The runs below search 11 crystals of space group P4mm for one with a formation energy of −0.52 eV/atom, within 0.06 eV/atom. Candidates are taken in turn, and each is calculated with rev-vdW-DF2 in VASP.

Each candidate's mean atomic mass was already known, and these values are collected below.

```
candidate   mean atomic mass (u)
TiNbCr2N2                     45
ZnCd2Sn3O6                    62
CaCdSnO3                      53
LiPO2                         17
TiSbO3                        44
SnPb3TeSe3                   138
MgSn2O3                       52
TaCuRhRu                     112
Fe2AsCl                       56
MgPb2O3                       81
CdSnS2                        74
```

The choice of candidates followed a trend seen in earlier results for crystals of space group P4mm, where a higher mean atomic mass mostly comes with a higher formation energy.

The first candidate is MgPb2O3, which gives −1.62 eV/atom.

That result is too low, so the next candidate is a crystal with a higher mean atomic mass: SnPb3TeSe3, whose mean atomic mass is 138 u. It gives −0.49 eV/atom.

This crystal is therefore the one the search was looking for, found after two runs.